# Memo: minimum direct gap requirement and candidate selection among crystals that contain aluminium

Target: a minimum direct gap of 1.02 eV, within 0.20 eV, among 13 crystals that contain aluminium. Each candidate is calculated in turn with r2SCAN in VASP. The table below lists the formation energy of each candidate, taken from earlier calculations.

<table>
<tr><th>candidate</th><th>formation energy (eV/atom)</th></tr>
<tr><td>SrAlGeH (P3m1)</td><td>−0.62</td></tr>
<tr><td>Al4PN3 (Pm)</td><td>−1.20</td></tr>
<tr><td>ScAlGa2N4 (Cmmm)</td><td>−0.99</td></tr>
<tr><td>Al2BP3 (Imm2)</td><td>−0.49</td></tr>
<tr><td>LiAlC (P6_3/mmc)</td><td>−0.05</td></tr>
<tr><td>AlGaSbAs (Cm)</td><td>−0.35</td></tr>
<tr><td>LuSc2AlO6 (P-6m2)</td><td>−3.57</td></tr>
<tr><td>AlGa2InAs4 (R3m)</td><td>−0.46</td></tr>
<tr><td>AlGaO3 (R3c)</td><td>−2.73</td></tr>
<tr><td>Y3Sc2Al3N8 (Cm)</td><td>−1.70</td></tr>
<tr><td>AlGa2Cu3O6 (C2/m)</td><td>−1.80</td></tr>
<tr><td>MgAl2SnO6 (R32)</td><td>−2.69</td></tr>
<tr><td>LuYAl2O6 (I-42m)</td><td>−3.62</td></tr>
</table>

Among crystals that contain aluminium, a higher formation energy has mostly gone with a smaller minimum direct gap in earlier results, and the search uses this as a guide.

1. A first calculation for AlGaSbAs returns 0.25 eV.
2. That is too low, so a crystal with a lower formation energy is next: ScAlGa2N4, with a formation energy of −0.99 eV/atom. It gives 1.00 eV.

That matches the target of 1.02 eV, and the search ends after two runs.